### Y3TaO7 (C222_1): search over strain along [010] under uniaxial stress for a target density

I want to find the strain along [010] under uniaxial stress at which the density of Y3TaO7 (C222_1) reaches 6.144 g/cm³, within 0.005 g/cm³, using CHGNet 0.3.0 calculations in the chgnet package. The settings open to me are -2, -1, 0, +1 and +2 %, and nothing else.

I started at +1 % and got 6.124 g/cm³.

So far the result is too low. I know that stretching a crystal usually lowers its density, so the next setting to try was 0 %. It gave 6.147 g/cm³.

Good enough: the result is within tolerance, and I made two runs in total.

For exactly 6.144 g/cm³, interpolation between runs gives a setting of about +0.13 %.